### The share of Br replaced by H required for a target longitudinal speed of sound of KBr (rock salt)

Calculations with PBEsol in VASP 6.6.1 are used to find the share of Br replaced by H that brings the longitudinal speed of sound of KBr (rock salt) to 3.604 km/s, within 0.070 km/s. Calculations are available only at the following settings: 0, 25, 50, 75 and 100 %.

Starting at 0 %, the value comes out as 3.067 km/s.

Since the first run sat at the edge of the available settings and fell short, the next run uses 50 % from the remaining side. The result is 3.556 km/s.

The result meets the target of 3.604 km/s within the tolerance, so no further run is needed. The search took two runs.